Among 13 crystals that contain cadmium, a band gap of 1.212 eV (tolerance 0.060 eV) is sought. Each candidate is calculated in turn with PBEsol using GPAW. The structures used here come from an earlier relaxation with PBE.

Each candidate's mean atomic mass is available in advance, as listed here.

```
candidate    structure  mean atomic mass (u)
MgCdSe2           P3m1                    74
CdSnTe3            R3m                   123
ZnCdTe2         P6_3mc                   108
Cd6Te2SeS3        P3m1                    92
Sc2CdO4         spinel                    38
Cd2SiO4          I-42d                    45
MnCdPb2O4       P4/mmm                    81
Zn2Cd2Se3S        Fmm2                    78
HgCdSe2             C2                   118
MgZnCdTe3         P3m1                    97
Zn2Cd4PdPt        Pmm2                   110
MgZnCd8Se10         Pm                    89
InCd2Ag4Pd        R-3m                   110
```

Trend from earlier results, limited to crystals that contain cadmium: higher mean atomic mass, mostly smaller band gap. Candidates are picked accordingly.

The first candidate is MgZnCd8Se10, with a calculated band gap of 0.519 eV.

Too low. The next choice is MgCdSe2, whose mean atomic mass is lower at 74 u. It yields 1.178 eV.

This is the crystal sought, and the search ends.